### Finding the biaxial strain in the (0001) plane that gives Ti3Al (P6_3/mmc) the wanted density

To find at which biaxial strain in the (0001) plane the density of Ti3Al (P6_3/mmc) comes to 4.500 g/cm³, within 0.007 g/cm³, we ran calculations with PBEsol in VASP 6.6.1. The available settings are limited to -2.25, -1.5, -0.75 and 0 %, and no runs are possible between or beyond them.

A first run at 0 % gives 4.402 g/cm³. The value so far is too low. Since stretching a crystal usually lowers its density, the next run moves to -1.5 %, which gives 4.499 g/cm³. This meets the tolerance, and no further runs are needed.